At which biaxial strain in its plane does the electron affinity of Hf3SeS5 (single layer) reach 5.195 eV, within 0.005 eV? PBEsol calculations in GPAW answer this. The accessible settings are limited to -0.75, 0, +0.75 and +1.5 %.

The search starts at +0.75 %, which gives 5.131 eV. The value lies below the target. With one point the direction is unknown, so a second run follows at 0 %, giving 5.162 eV.

The linear estimate from the last two runs is about -0.80 %. The closest setting available is -0.75 %, which gives 5.193 eV. The value falls within the tolerance, and no further runs are needed.